Here the question is which of 10 crystals of space group R3m reaches a minimum direct gap of 2.9 eV within 0.1 eV, answered by calculating one candidate at a time with WC in GPAW. Before these calculations, the structures had been relaxed with PBEsol.

Already available for all candidates is the mean atomic mass, as listed here.

| candidate | mean atomic mass (u) |
|---|---|
| NaAsTeSe | 76.12 |
| B2CS | 16.42 |
| Cd3Cu2P10 | 51.60 |
| GaB3SbN3 | 33.24 |
| HfSi3O8 | 32.56 |
| MgCdSe2 | 73.66 |
| PbTiO3 | 60.61 |
| AlBPN | 20.69 |
| Al2SbP | 51.67 |
| ZnHgSeS | 94.25 |

For crystals of space group R3m, earlier results indicate that the minimum direct gap is mostly smaller where the mean atomic mass is higher. This relation was used to choose candidates.

Calculation starts with HfSi3O8, which gives 4.7 eV.

As the value is above the target, PbTiO3 is chosen next for its higher mean atomic mass of 60.61 u, and it gives 2.2 eV.

Next, Al2SbP is chosen, since its mean atomic mass of 51.67 u lies nearest to 52.76 u, where a straight line through the last two results meets the target. It gives 0.4 eV.

With Al2SbP, the result departs from the target instead of approaching it, so the mean atomic mass cannot be the only factor. Since the value falls short, a candidate with a lower mean atomic mass comes next. That is GaB3SbN3 (33.24 u), which gives 2.9 eV.

At 2.9 eV, GaB3SbN3 meets the target, which completes the search after four runs.